It is to be determined at which biaxial strain in the (001) plane the density of BaYCuRuO5 (P4mm) reaches 6.89 g/cm³, within 0.01 g/cm³. This is answered by calculations with PBEsol in VASP 6.6.1. Calculations can be performed only at -0.8, 0, +0.8 and +1.6 %.

The first run is made at −0.8 % and gives 6.95 g/cm³. The next setting is +0.8 %, since the value so far is too high and stretching a crystal usually lowers its density. The run with +0.8 % returns 6.84 g/cm³. A straight line through the last two runs reaches the target at about +0.07 %. The nearest available setting, 0 %, is used next and gives 6.90 g/cm³. With this result inside the tolerance, the search is complete after three runs.